## Search among crystals of three elements for a given maximum zone-centre phonon frequency without LO shift

The question is which of 11 crystals of three elements has a maximum zone-centre phonon frequency without LO shift of 752 cm⁻¹, within 20 cm⁻¹. I calculate the maximum zone-centre phonon frequency without LO shift with PET-MAD-S 1.6 in UPET 0.3.1, one candidate at a time. The mean atomic mass is already known for every candidate and is listed below.

| candidate | mean atomic mass (u) |
|---|---|
| BaHF (half-Heusler) | 52 |
| NaAgAs (P6_3/mmc) | 69 |
| LiIn2Rh (Heusler) | 85 |
| ZrHfN2 (P4mm) | 74 |
| Ba2PtGe3 (P6/mmm) | 115 |
| Ge2SnO6 (C2/c) | 40 |
| CdSiSb2 (P3m1) | 96 |
| CdPbF4 (P4/mmm) | 66 |
| AlGa5As6 (R3) | 69 |
| RuMoGe (P-6m2) | 90 |
| Cu2Hg3Pt3 (P4mm) | 164 |

Earlier results for crystals of three elements show that those with a higher mean atomic mass mostly have a lower maximum zone-centre phonon frequency without LO shift. This relation guides the choice among the candidates.

For CdSiSb2, the first candidate, I get 351 cm⁻¹. The value lies below the target, which points to a lower mean atomic mass. The next candidate is Ge2SnO6, with 40 u, and it yields 960 cm⁻¹. Above the target, so next comes AlGa5As6, whose mean atomic mass is higher at 69 u. It gives 349 cm⁻¹. Linear estimate from the last two results: a mean atomic mass of about 50 u. Nearest remaining candidate: BaHF, with 52 u. Result: 760 cm⁻¹. The result meets the target value 752 cm⁻¹, so this is the crystal I was looking for.